## Lattice parameter c of NiPtSiGe (Pm) as a function of pressure

The lattice parameter c of NiPtSiGe (Pm) was to be brought to 5.862 Å, within 0.004 Å, by choice of the pressure. The runs used PBEsol in CP2K. No runs were possible between or beyond the listed settings, which were 0, 2.5, 5 and 7.5 GPa.

At 0 GPa, the first run gave 5.891 Å. With the value so far too high, the search moved to the side indicated by the physics, because pressure usually shortens the lattice parameters. The run at 2.5 GPa gave 5.860 Å.

The value lay within the tolerance, which ended the search. By interpolation, 5.862 Å itself corresponded to about 2.34 GPa.